## Search over biaxial strain in the (001) plane for a target mean nearest-neighbour distance of Ni3Cu5 (Cm)

At which biaxial strain in the (001) plane does the mean nearest-neighbour distance of Ni3Cu5 (Cm) reach 2.454 Å, within 0.001 Å? Calculations with PBEsol in GPAW are used to find it. The available settings are 0, +0.75, +1.5 and +2.25 %, and runs at any other setting are not possible.

Starting at 0 % gives 2.467 Å.

The value from the first run, taken at a range limit, exceeds the target. The search continues on the one open side with +0.75 %, which gives 2.462 Å.

From the last two runs, a linear estimate gives roughly +1.95 %. The closest setting that can be used is +2.25 %. It yields 2.448 Å.

A straight line through the last two runs reaches the target at about +1.61 %. The nearest available setting is +1.5 %, which gives 2.455 Å.

This matches the target within tolerance. Four runs in total.